The aim is to find, among 15 crystals that contain magnesium, one with a minimum direct gap of 3.6 eV to within 0.1 eV. Each candidate was calculated in turn with WC in GPAW 26.7.0. All structures were relaxed with r2SCAN before these calculations.

Known values of the mean atomic mass for the candidates are as follows.

\begin{tabular}{lrr}
\hline
candidate & structure & mean atomic mass (u) \\
\hline
MgGeN2 & I-42d & 31.24 \\
MgZrO3 & P4mm & 32.71 \\
KMgBi & P4/nmm & 90.79 \\
Mg6TeSe3S2 & P3m1 & 47.87 \\
MgS & P6\_3mc & 28.18 \\
SrMg2Bi2 & P-3m1 & 110.84 \\
Mg3Hf2O7 & Cmc2\_1 & 45.16 \\
Mg3Zn2CdTe6 & P31m & 90.14 \\
MgSiAsP & I2\_12\_12\_1 & 39.57 \\
MgZnSeS & P3m1 & 50.18 \\
Mg3ZnS4 & C2/m & 33.32 \\
MgGeAsP & I2\_12\_12\_1 & 50.71 \\
Mg3ZnO4 & P4/mmm & 25.29 \\
MgS & wurtzite & 28.18 \\
MgSc4ZnO8 & F-43m & 28.39 \\
\hline
\end{tabular}

For crystals that contain magnesium, earlier results show that a higher mean atomic mass mostly goes with a smaller minimum direct gap. The choice of candidate follows this.

1. First up is Mg3ZnS4: its minimum direct gap comes out at 1.9 eV.
2. Since the value falls short, we chose Mg3ZnO4, with a lower mean atomic mass of 25.29 u, and obtained 3.6 eV.

So this is the one, and the search is complete after two runs.